# Adjusting pressure to reach a target mean nearest-neighbour distance in Mg2Si (antifluorite)

This search looks for the pressure that brings the mean nearest-neighbour distance of Mg2Si (antifluorite) to 2.708 Å within 0.004 Å. All runs use PET-OMAD-S in UPET 0.3.1. We can run the calculations at 0, 2, 4 and 6 GPa, and at no other settings.

A first run at 0 GPa comes out at 2.738 Å. The value so far is too high. Because pressure usually brings the atoms closer together, the next run uses 4 GPa, which gives 2.679 Å. From the last two runs, a straight line puts the target at about 2.0 GPa. Closest to that is 2 GPa, with a result of 2.705 Å. That is close enough to 2.708 Å, and the search stops after three runs.